# Searching among antimony-doped crystals that contain sulfur for a wanted substitution energy

The task is to pick, from 9 antimony-doped crystals that contain sulfur, the one whose substitution energy is 1.47 eV within 0.10 eV. We work through the candidates one by one, using LDA in VASP 6.6.1. Before we start, it helps to look at the change in volume per atom of each candidate, which is known from earlier calculations.

```
candidate	crystal structure	defect	change in volume (%)
Sn2SeS3	P3m1	Sb-doped, cell of 24 atoms	0.9
ZrHfS4	P-3m1	Sb-doped, cell of 24 atoms	1.3
ZnS	R3m	Sb-doped, cell of 24 atoms	3.1
ZnCdSeS	P3m1	Sb-doped, cell of 32 atoms	1.1
WMoS4	P-6m2	Sb-doped, cell of 24 atoms	3.4
Mg6SeS5	P3m1	Sb-doped, cell of 48 atoms	1.0
Mg4Se3S	R3m	Sb-doped, cell of 32 atoms	1.7
SrLi2GeS4	I-42m	Sb-doped, +0.8% biaxial strain in the (001) plane, cell of 32 atoms	1.5
ZnCd3S4	P3m1	Sb-doped, −2.4% biaxial strain in the (0001) plane, cell of 32 atoms	1.4
```

Earlier results for antimony-doped crystals that contain sulfur show that those with a larger change in volume per atom mostly have a higher substitution energy. We can use this to guide our choice.

To begin, we take Sb-doped SrLi2GeS4, which gives 1.97 eV.

The result is above the target. Following the rule of thumb, we move to a smaller change in volume per atom and choose Sb-doped ZnCdSeS (1.1 %), which gives 2.15 eV.

Against our expectation, Sb-doped ZnCdSeS gives a result further from the target. Clearly more than the change in volume per atom matters here, and we carry on. We are above the target, so we go to Sb-doped Sn2SeS3, whose change in volume per atom of 0.9 % is smaller. This gives 1.41 eV.

This is within the tolerance of the target, so this crystal is the one we were looking for.